## Finding the pressure that gives ZnCdO2 (R3m) the minimum optical phonon frequency I want

The aim is to locate the pressure for which the minimum optical phonon frequency of ZnCdO2 (R3m) comes to 54.71 cm⁻¹ within 0.80 cm⁻¹, using PET-OMat-S in UPET. The calculations can only be done at 0, 2, 4, 6 and 8 GPa, not at values in between.

The first run, at 0 GPa, gives 66.04 cm⁻¹. The first run used the setting at the very end of the range, and its result was too high, so the search continued with the settings on the only side left, beginning with 4 GPa. It gave 58.72 cm⁻¹. Following a linear estimate based on the last two runs, the target lies near 6.2 GPa. The nearest available choice, 6 GPa, gives 54.63 cm⁻¹. The result is within the tolerance, which ends the search after three runs.

For reference, here are all the runs described above, in the order I made them:

```
pressure (GPa)  min. optical phonon at Γ (cm⁻¹)
0                                         66.04
4                                         58.72
6                                         54.63
```